**Biaxial strain in the (0001) plane required for a given minimum optical phonon frequency in VS2 (CdI2 type)**

The biaxial strain in the (0001) plane giving a minimum optical phonon frequency of 265.3 cm⁻¹ ± 1.0 cm⁻¹ for VS2 (CdI2 type) is sought. Runs are made with LDA in CP2K. The available settings are limited to 0, +1.2, +2.4 and +3.6 %.

Run 1, at 0 %: 267.7 cm⁻¹. +1.2 % was chosen next, because the first run, made at one end of the range, had given a value that was too high and left settings on only one side. It gave 264.7 cm⁻¹. The result lies within the tolerance of the target, so the search was ended after two runs.